I want the biaxial strain in the (001) plane at which Sc2GeTe2Se2 (I-4m2) has a mean nearest-neighbour distance of 2.7772 Å, to within 0.0030 Å. To find it, I run SevenNet-l3i5 calculations in SevenNet. Runs are only possible at -1.6, -0.8, 0, +0.8 and +1.6 %.

At +0.8 % I obtain 2.8265 Å. The result is too high. I know that stretching a crystal usually moves its atoms apart, so the next setting is −0.8 %. It gives 2.8007 Å. A linear estimate from the last two runs puts the target at about −2.26 %. I use the nearest setting, −1.6 %, and obtain 2.7780 Å. That is close enough to the target of 2.7772 Å, and I stop.